## Target density in crystals of space group Cm that contain selenium

Goal: find, among 14 crystals of space group Cm that contain selenium, a crystal whose density is within 0.2 g/cm³ of 10.1 g/cm³. The density of each candidate is calculated separately with PET-MAD-S 1.6 in UPET.

The mean atomic mass of each candidate is known in advance:

| candidate | mean atomic mass (u) |
|---|---|
| ZnCu2SnSe3S | 72.52 |
| Zn2AlAgSeS3 | 55.10 |
| Zn3HgTeSe3 | 95.16 |
| Mg6Se5S | 47.73 |
| Ir3Te2Se4 | 127.53 |
| Ir3Te5Se | 143.74 |
| Hg2SeS | 128.05 |
| Cd2Cu4Si2TeSe7 | 75.97 |
| Ge2Sn2Te3Se | 105.56 |
| Ga4Se2SI | 74.47 |
| ZnAu2SnSe3S | 105.88 |
| ZnCd2HgSe4 | 100.83 |
| Zn2SeS | 60.45 |
| ZnAg2SnSe3S | 83.60 |

Earlier results for crystals of space group Cm that contain selenium show that those with a higher mean atomic mass mostly have a higher density. This guides the choice of candidates.

We start with ZnCd2HgSe4: 6.1 g/cm³. Too low. Next is Ir3Te5Se, whose mean atomic mass is higher at 143.74 u. Result: 10.1 g/cm³. The search therefore ends: this is the crystal sought.